The question is which of 11 crystals that contain bismuth has a minimum direct gap of 1.08 eV, within 0.05 eV. I calculated the minimum direct gap with rev-vdW-DF2 in VASP 6.6.1, one candidate at a time.

For each candidate, the volume per atom is already available from earlier calculations:

```
candidate   structure  volume per atom (Å³)
AgBiSCl2         Cmcm                23.929
AgBiPCl           R3m                23.536
GeBiSbSe4          Cm                26.660
In5BiS9            Cm                23.287
AgBiSeCl2        Cmcm                25.370
Bi2TeS2        I4_1md                31.739
In2GeBi2S7      P-3m1                23.558
AgBiS2           P3m1                27.814
GeBiSbS4           Cm                23.938
CdBi4Te7        P-3m1                33.586
Bi2BrClO2        P4mm                19.965
```

Looking at earlier results for crystals that contain bismuth, those with a larger volume per atom tend to have a smaller minimum direct gap. I used that to pick candidates.

First up: GeBiSbS4, with a minimum direct gap of 0.30 eV. Too low means going to a smaller volume per atom. For Bi2BrClO2 (volume per atom 19.965 Å³) the result is 2.60 eV. A straight-line fit to the last two points suggests a volume per atom of about 22.591 Å³. That makes In5BiS9 (23.287 Å³) the best remaining pick, and it comes out at 1.49 eV. Going by a straight line through the last two results, the target sits at roughly 24.514 Å³ in volume per atom. Next is AgBiSCl2 (23.929 Å³), the closest match left, at 1.05 eV. This crystal fits 1.08 eV, which means the search is over after four runs.